Problem: find the pressure for which the calculated lattice parameter a of TiAl2CoNi2 (Amm2) lies within 0.0030 Å of 3.9965 Å. Method: PBEsol, in SIESTA. Only the following settings are available for runs: 0, 4, 8 and 12 GPa.

The first run, at 0 GPa, gives 4.0650 Å. At this stage the value is too high. Physics helps with the next step: pressure usually shortens the lattice parameters. We therefore choose 4 GPa, which gives 4.0442 Å.

The linear estimate from the last two runs is about 13.2 GPa. The nearest setting we can use is 12 GPa, and it yields 3.9958 Å. We have reached the target of 3.9965 Å within the tolerance, which ends the search.

The following table gathers each run mentioned above, arranged in the order in which it was made.

| pressure (GPa) | a (Å) |
|---|---|
| 0 | 4.0650 |
| 4 | 4.0442 |
| 12 | 3.9958 |